### Locating a crystal with a chosen product of resistivity and mean free path among crystals that contain carbon

The question is which of 9 crystals that contain carbon has a product of resistivity and mean free path of 6.68 ×10⁻¹⁶ Ω m², within 1.00 ×10⁻¹⁶ Ω m². We calculate the product of resistivity and mean free path for one candidate at a time, with PBE in VASP 6.6.1.

We begin from values obtained in earlier calculations. The volume per atom of each candidate is shown below.

```
candidate  structure  volume per atom (Å³)
Nb2CO           P3m1                13.800
TaNbWC3         I4mm                10.992
CdNi3C         Pm-3m                11.558
ZrNbCN           R3m                11.777
Ta2NbCN2        P3m1                11.137
LuNi2P2C      I4/mmm                13.265
TaVWC3          Imm2                10.316
TiWC             R3m                12.769
ZrHf2C3       I4/mmm                12.715
```

Previous results for crystals that contain carbon suggest a rule we can use here: a larger volume per atom mostly comes with a larger product of resistivity and mean free path. We pick candidates accordingly.

We start with Nb2CO and obtain a product of resistivity and mean free path of 33.48 ×10⁻¹⁶ Ω m².

The value exceeds the target. A candidate with a smaller volume per atom is TaNbWC3 (10.992 Å³), and its result is 7.24 ×10⁻¹⁶ Ω m².

That meets the target of 6.68 ×10⁻¹⁶ Ω m², so the search stops with this crystal.